# Density of MgSnO2 (P4mm) as a function of pressure

For MgSnO2 (P4mm), the pressure is varied until the density lies within 0.1 g/cm³ of 4.7 g/cm³. The density at each setting is calculated with LDA in VASP 6.6.1. Runs are available only at 0, 1, 2 and 4 GPa.

We begin at 0 GPa and obtain 4.3 g/cm³. The last result is too low. Given that pressure raises the density, the search continues with 1 GPa. The result there is 4.5 g/cm³. The last two results, joined by a straight line, point to about 2.0 GPa. We run the nearest available setting, 2 GPa, and obtain 4.7 g/cm³. The search is complete after three runs, since this value is within the tolerance.